This section determines which biaxial strain in the (010) plane brings the in-plane stress of Nb2Al3CuRu4 (Amm2) to -2.86 GPa within 0.60 GPa, using LDA in SIESTA 5.4.2. Calculations are available only at -1.6, -0.8, +0.8 and +1.6 %.

The initial run is made at -1.6 % and gives -6.17 GPa. So far the value is too low. It is known that more stretching needs more tensile stress. The next run accordingly used +0.8 % and obtained 2.66 GPa. A linear estimate from the last two runs places the target near -0.70 %. The closest setting that can be used is -0.8 %, and it yields -2.89 GPa. With this result inside the tolerance, the search is complete.